## Crystals of four elements: screening by minimum direct gap

The question considered here is which of 12 crystals of four elements has a minimum direct gap of 4.376 eV, within 0.100 eV. The minimum direct gap is calculated for one candidate at a time with rSCAN in VASP 6.6.1.

The table below gives, for each candidate, the mean nearest-neighbour distance obtained in earlier calculations.

| candidate | mean nearest-neighbour distance (Å) |
|---|---|
| KAlSiO4 (P31c) | 1.823 |
| BeCd2Te2S (I-4m2) | 2.529 |
| YScTa2O8 (P2) | 1.966 |
| SrTi2PbO6 (P4/mmm) | 2.117 |
| MgAg2C2O6 (R-3) | 1.559 |
| AlGaCu2Se4 (I-4) | 2.410 |
| KAlGeO4 (P31c) | 1.914 |
| AlGaInSb3 (P3m1) | 2.696 |
| Hf2GeSnO8 (Cmm2) | 1.973 |
| NaSr2AsI2 (P-6m2) | 3.201 |
| Hf2SnPb3O9 (Amm2) | 2.100 |
| KAlSnO4 (P31c) | 1.931 |

The choice follows a trend seen in earlier results for crystals of four elements, in which a larger mean nearest-neighbour distance mostly goes with a smaller minimum direct gap. AlGaCu2Se4 is calculated first and gives 0.977 eV. Being too low, this result points to a crystal with a smaller mean nearest-neighbour distance. The choice falls on KAlSiO4 (1.823 Å), which yields 5.202 eV. On a linear estimate from the two most recent results, the target corresponds to a mean nearest-neighbour distance near 1.938 Å. The closest remaining candidate is KAlSnO4, at 1.931 Å. Its result is 3.336 eV. Drawing a straight line through the last two points, one expects the target at a mean nearest-neighbour distance of roughly 1.871 Å. KAlGeO4, with 1.914 Å, lies nearest to this and yields 4.428 eV. This crystal is the one sought, and the search concludes after four runs.